Among 11 chlorine-doped crystals, we looked for one with a change in volume per atom of 4.36 %, within 0.10 %. The change in volume per atom was calculated with PET-OMat-S in UPET, candidate by candidate. Earlier work had computed the distance to the site's neighbours for all candidates. The values follow.

```
candidate   crystal structure                                                               defect  mean distance to neighbours (Å)
LaPO4                I4_1/amd                                           Cl-doped, cell of 36 atoms                            2.078
Cs4HI2F                  Cmmm                                           Cl-doped, cell of 32 atoms                            3.320
AgSbTeSe                 P3m1   Cl-doped, −2% biaxial strain in the (0001) plane, cell of 36 atoms                            3.111
MgPbSeS                   R3m                                           Cl-doped, cell of 28 atoms                            2.733
ZnHgSeS                  P3m1                                           Cl-doped, cell of 36 atoms                            2.831
Cs2InAgBr6             I4/mmm                                           Cl-doped, cell of 30 atoms                            2.734
NbBiO4                   Pnna                                           Cl-doped, cell of 48 atoms                            2.563
AlCuS2                  I-42d                                           Cl-doped, cell of 32 atoms                            2.744
SrTiO3                 P4/mmm  Cl-doped, +1.5% biaxial strain in the (001) plane, cell of 30 atoms                            2.412
Zn2TeSe                   R3m                                           Cl-doped, cell of 28 atoms                            2.813
HfB2                   P6/mmm                                           Cl-doped, cell of 24 atoms                            2.143
```

We relied on a trend seen in chlorine-doped crystals. Where the distance to the site's neighbours was larger, the change in volume per atom was mostly smaller. The next candidate was picked on that basis.

A first calculation on Cl-doped Cs4HI2F gave a change in volume per atom of 2.26 %.

The result was below the target. We chose Cl-doped ZnHgSeS, whose distance to the site's neighbours was smaller at 2.831 Å. It gave 1.05 %.

This time the rule of thumb failed. Cl-doped ZnHgSeS was further from the target. So distance to the site's neighbours was not all that counted, and we continued. Since the value is too low, we move to Cl-doped HfB2, which has a smaller distance to the site's neighbours (2.143 Å). The result is 4.39 %.

That was within the tolerance, so this crystal was the one sought. No more crystals were tried.